# Finding a wanted elastic constant C33 among crystals that contain tantalum

Among 9 crystals that contain tantalum, I look for one with an elastic constant C33 of 436.42 GPa, allowing 10.00 GPa either way. Each candidate is calculated separately with PET-OMAD-S in UPET. Earlier calculations give the formation energy of each candidate, listed in the table below.

| candidate | structure | formation energy (eV/atom) |
|---|---|---|
| TaNbVC2 | R3m | −0.571 |
| TaNbC | P3m1 | −0.601 |
| TiTa2NbC4 | I-4m2 | −0.782 |
| Ta3SiB2 | P-3m1 | −0.491 |
| Sc2TaNbN4 | P-6m2 | −1.699 |
| ScTi6Ta | P-6m2 | 0.059 |
| Ta2V2CN | P3m1 | −0.768 |
| ZrTa3Si4C8 | I-4m2 | 0.100 |
| Ta5Nb3C8 | R3m | −0.668 |

Within crystals that contain tantalum, the earlier data show that a higher formation energy usually means a lower elastic constant C33. This guides which crystal I look at next.

1. I start with Ta3SiB2, whose elastic constant C33 comes out as 205.20 GPa.
2. The value falls short of the target, so I move to TiTa2NbC4, whose formation energy of −0.782 eV/atom is lower. The calculation gives 595.49 GPa.
3. If I draw a straight line through the last two results, the target falls at a formation energy of about −0.663 eV/atom. The closest remaining candidate is Ta5Nb3C8, at −0.668 eV/atom, and it yields 430.15 GPa.

With 430.15 GPa, Ta5Nb3C8 meets the target of 436.42 GPa, and the search ends after three runs.